We seek, among 13 crystals that contain magnesium, one with a formation energy of −0.9473 eV/atom (tolerance 0.1000 eV/atom). Candidates are calculated one by one with PBEsol in CP2K 2026.2.

From earlier calculations, the volumes per atom of the candidates are as follows.

```
candidate,volume per atom (Å³)
MgZn2O3 (P3m1),11.930
MgTi4O8 (R-3m),11.171
SrMg2O3 (Immm),12.255
MgZnO2 (P-4m2),12.068
SrMgBr4 (P4/mmm),29.476
Mg2GeSnO6 (R3),10.932
BaNa2MgP2O8 (P-3m1),12.542
MgF2 (fluorite),10.092
Mg2GeSnSe6 (R3),24.181
SrMgNb2O6 (P4/mmm),12.920
MgZn3Cl8 (Immm),20.926
Mg3ZnO4 (P4/mmm),9.661
Mg2ZnN2 (I4/mmm),12.159
```

We are guided by earlier results for crystals that contain magnesium: where the volume per atom is larger, the formation energy is mostly higher as well.

The calculation for Mg3ZnO4, taken first, gives −2.4053 eV/atom. Too low. We therefore take Mg2GeSnSe6, whose volume per atom is larger (24.181 Å³), and obtain −0.5167 eV/atom. A straight line through the last two results puts the target at a volume per atom of about 20.870 Å³. Of those left, MgZn3Cl8 is nearest (20.926 Å³) and gives −1.2755 eV/atom. Conclusion: the search, which took three runs, did not turn up a suitable crystal. By the guiding rule and the values obtained, the volume per atom ought to lie between 20.926 Å³ and 24.181 Å³. No untried candidate is in that range. The result nearest to it came from MgZn3Cl8, at −1.2755 eV/atom.